# Dependence of the lattice parameter c of Al2O3 (R-3c) on the pressure and choice of a working point

The aim of this experiment is to find the pressure at which Al2O3 (R-3c) has a lattice parameter c of 12.930 Å, with a tolerance of 0.020 Å. The runs use vdW-DF-C09 in SIESTA. Calculations are available only at the following settings: 0, 5, 10, 15 and 20 GPa.

We begin at 10 GPa, which yields 12.850 Å. The present result is too low, and pressure usually shortens the lattice parameters. This points to 0 GPa as the next setting. There the value comes out at 13.030 Å.

Assuming a straight-line dependence through the last two runs, the target would be met at about 5.6 GPa. At 5 GPa, the nearest available setting, the result is 12.936 Å. With this the target of 12.930 Å is met within the tolerance, and the search is complete.